# Pressure required for a given electronic permittivity in Ca3WO6 (R-3)

Target: electronic permittivity of Ca3WO6 (R-3) equal to 4.111, within 0.007. The pressure needed is found from PBEsol calculations in VASP 6.6.1. No settings other than 0, 4, 8 and 16 GPa can be run.

Starting at 0 GPa, a value of 4.034 is found. Since the first run, at the outermost setting, came out too low, the search is confined to the settings on one side of it. The next run, at 8 GPa, gave 4.108. This falls within the tolerance, so no further settings were tried.